Using PBE in VASP, we search for the biaxial strain in the (010) plane at which the strain normal to the plane of ZnCdSeS (Cm) equals −1.1 % to within 0.3 %. The only settings at which we can run the calculation are -3, -1.5, +1.5 and +3 %.

Our first run is made at −3 % and returns 3.2 %. To correct a value that is too high, we use the fact that a crystal that is stretched in a plane usually gets thinner across it. It points to +1.5 % as the next setting, for which we find −1.3 %. That falls within the tolerance, so no further runs are needed, and the search is complete after two runs.